Na2TaNbO6 (P4/mmm): finding the biaxial strain in the (001) plane that gives the wanted mean nearest-neighbour distance

We want the mean nearest-neighbour distance of Na2TaNbO6 (P4/mmm) to be 2.138 Å, give or take 0.004 Å. The setting we change is the biaxial strain in the (001) plane. Each run is a PET-OMat-S calculation in UPET 0.3.1. Keep the available settings in mind. They are -4.5, -3, -1.5 and 0 %, and nothing in between.

First run: at 0 %, we get 2.159 Å. With the value too high, we look to what we know: stretching a crystal usually moves its atoms apart. This points to -1.5 %, which gives 2.136 Å. The search ends here, after two runs, since this result meets the target within the tolerance.